## Screening of sheets that contain tin by minimum direct gap

Target: minimum direct gap of 0.8 eV, within 0.1 eV, among 12 sheets that contain tin. Method rev-vdW-DF2, program VASP, one candidate per run.

From earlier calculations, the mean nearest-neighbour distance is available for every candidate. These values are tabulated below.

| candidate | form | mean nearest-neighbour distance (Å) |
|---|---|---|
| SnBi2Te2Se2 | single layer | 2.9693 |
| MgSn2O3 | 2 layers | 2.1122 |
| Sn2BiSb3Te8 | single layer | 3.0660 |
| Ge5Sn3Se4S4 | single layer | 2.5321 |
| SnF4 | 2 layers | 1.9681 |
| SnSeS | 5 layers | 2.6550 |
| Ge5Sn3Se5S3 | single layer | 2.5595 |
| Pt2SnSe4S2 | single layer | 2.4783 |
| PtSnS4 | 3 layers | 2.4362 |
| MoSnO5 | 2 layers | 1.8771 |
| PtSn2Se5S | single layer | 2.5782 |
| SnSb2Te4 | turned 180°, Te over Sb | 3.0764 |

Earlier results for sheets that contain tin show that those with a larger mean nearest-neighbour distance mostly have a smaller minimum direct gap. This trend, which holds for sheets that contain tin, was used to guide the choice.

Starting with SnF4, a minimum direct gap of 3.6 eV is obtained. This is too high, so a crystal with a larger mean nearest-neighbour distance is taken next: Sn2BiSb3Te8, with 3.0660 Å. It gives 0.9 eV. This crystal is the one sought, and the search ends here.